# Which pressure gives ZrTiNb4N6 (C2) the wanted density

Runs with r2SCAN in VASP are used to locate the pressure at which the density of ZrTiNb4N6 (C2) equals 7.64 g/cm³, within 0.01 g/cm³. Settings that can be run are limited to 0, 3, 6 and 9 GPa.

First run at 6 GPa: 7.78 g/cm³. Value too high at this point. Because pressure raises the density, the correction points toward 3 GPa. Run at 3 GPa: 7.71 g/cm³. Straight-line estimate: 0.0 GPa. Next run at the nearest available setting, 0 GPa. Result 7.63 g/cm³. That meets the target 7.64 g/cm³ within tolerance. Search stopped after three runs.